**Searching crystals of three elements for a target maximum zone-centre phonon frequency without LO shift**

To find a crystal among 10 crystals of three elements with a maximum zone-centre phonon frequency without LO shift of 378.19 cm⁻¹ to within 30.00 cm⁻¹, sequential PET-OMAD-S calculations were carried out in UPET. For each candidate, the bulk modulus had been obtained in earlier calculations. These values are shown below.

```
candidate     structure  bulk modulus (GPa)
K3Cu3Sb2           R-3m                21.6
Ga3AlAs4          P-4m2                64.4
Si3Ge3N8           R-3m               268.1
HfSiC2               Cm               161.9
B3P2N              Imm2               201.9
K2NiCl4          P4/mmm                13.5
ZrCoBi     half-Heusler               122.7
In7As2P5             C2                61.6
Cd4Te3Se          P-4m2                42.1
Ta6CN2             P312               264.0
```

Among crystals of three elements, a higher bulk modulus had mostly gone with a higher maximum zone-centre phonon frequency without LO shift in earlier results, and this was used to select the next candidate. The calculation for HfSiC2, the first candidate, yielded 817.83 cm⁻¹. This result was too high, so a crystal with a lower bulk modulus was taken next: K2NiCl4, with 13.5 GPa, gave 364.67 cm⁻¹. The search among crystals ended here, as this candidate matched the target within the tolerance.